Search over biaxial strain in the (10-10) plane for a target mean nearest-neighbour distance in Al4Ni3Cu2Pt (P3m1)

This section describes a search for the biaxial strain in the (10-10) plane that brings the mean nearest-neighbour distance of Al4Ni3Cu2Pt (P3m1) to 2.4056 Å, within a tolerance of 0.0009 Å. All runs used PW91 in SIESTA 5.4.2. Only the settings -0.5, 0, +0.5 and +1 % are accessible in these calculations.

The first run, at 0 %, gives 2.4151 Å. Our value is too high. We know that stretching a crystal usually moves its atoms apart, so the next setting to try is −0.5 %, and it yields 2.4057 Å. This is within the tolerance of the target, and the search ends here.